**The biaxial strain in the (001) plane at which LaGdPd4 (F-43m) reaches a target volume per atom**

At which biaxial strain in the (001) plane does the volume per atom of LaGdPd4 (F-43m) come to 18.576 Å³, within 0.030 Å³? Calculations with PBEsol, run in VASP 6.6.1, are used to find out. Runs can be carried out at -2, -1, 0, +1 and +2 %, and nowhere in between.

A first run at 0 % yields 18.834 Å³. At this stage the result is too high. It is known that stretching a crystal usually gives it more volume, so the search moved to -2 %, which gave 18.565 Å³. As this is within the tolerance around the target, the search ends. An interpolation between the runs puts the point of exactly 18.576 Å³ at roughly -1.92 %.